Let's find, for Ni2SiGe (P2_1/m), the biaxial strain in the (001) plane at which the strain normal to the plane is 1.804 %, allowing 0.300 % either way. The calculations are done with SevenNet-0 in SevenNet 0.13.0. Before guessing, remember that the setting can only be -2, -1, +1 and +2 %, because those are the runs we are able to do.

Starting with +1 %, the result is -1.655 %.

Here is the reasoning. The value is too low, and a crystal that is stretched in a plane usually gets thinner across it. Following that, we pick -2 % and get 3.413 %.

Put a straight line through the last two results and it crosses the target around -1.0 %. The closest setting on offer is -1 %, which gives 1.676 %.

That is within the tolerance, so we stop.

All the runs just described are collected below, in the order they were carried out.

| strain (%) | normal strain (%) |
|---|---|
| 1 | -1.655 |
| -2 | 3.413 |
| -1 | 1.676 |